Calculations with r2SCAN in the unnamed plane-wave code are made for one candidate at a time, to find which of 12 crystals that contain titanium has an elastic constant C33 of 667.57 GPa within 20.00 GPa. Values of the formation energy, obtained in earlier calculations, are given for each candidate in the following table.

\begin{tabular}{lrr}
\hline
candidate & structure & formation energy (eV/atom) \\
\hline
TiWGe & I4mm & -0.2136 \\
Ti3Co4Rh & R-3m & -0.2890 \\
Ti2InB & P6\_3/mmc & -0.4619 \\
TiWC & I-4m2 & -0.4343 \\
Ti2InNi2P & R3m & -0.6184 \\
HfTi2CN2 & I4/mmm & -1.6112 \\
ZrTi2NbN4 & P4mm & -1.7000 \\
HfTiC2 & P4/mmm & -1.0270 \\
TiNbN2 & P-3m1 & -1.5763 \\
TiNb2MoN4 & P3m1 & -1.1272 \\
ZrTi2TaN4 & P4mm & -1.6760 \\
TiV2MoN4 & P3m1 & -1.1569 \\
\hline
\end{tabular}

Among crystals that contain titanium, a lower elastic constant C33 is mostly seen where the formation energy is higher, according to earlier results. This guides the selection.

The first candidate is TiWGe, for which an elastic constant C33 of 380.95 GPa is obtained. Too low a value is obtained, so the search moves to a lower formation energy. For HfTiC2, with -1.0270 eV/atom, the result is 520.85 GPa. The value lies below the target. The next candidate, TiNbN2, has a lower formation energy (-1.5763 eV/atom) and yields 660.73 GPa. This crystal is therefore the one sought, and the search is ended.